The question here is which of 9 crystals of the CsCl type has an elastic constant C12 of 161 GPa, within 6 GPa. The elastic constant C12 was calculated with r2SCAN in VASP 6.6.1, for one candidate at a time.

From earlier calculations, the mean nearest-neighbour distance of each candidate is known. We list these values here.

```
candidate  mean nearest-neighbour distance (Å)
BaHg                                      3.60
InPb                                      3.35
MnSi                                      2.40
HfPt                                      2.87
SrHg                                      3.44
TaCo                                      2.66
CaHg                                      3.26
MnNi                                      2.53
ScCd                                      3.05
```

Among crystals of the CsCl type, a larger mean nearest-neighbour distance mostly goes with a lower elastic constant C12, according to earlier results. This guides which candidate to try next. The first candidate is BaHg, whose elastic constant C12 comes out as 19 GPa. This is too low, so the next candidate should have a smaller mean nearest-neighbour distance. We chose TaCo, with a mean nearest-neighbour distance of 2.66 Å, which gives 161 GPa. This crystal therefore meets the requirement, and no further candidates need to be calculated.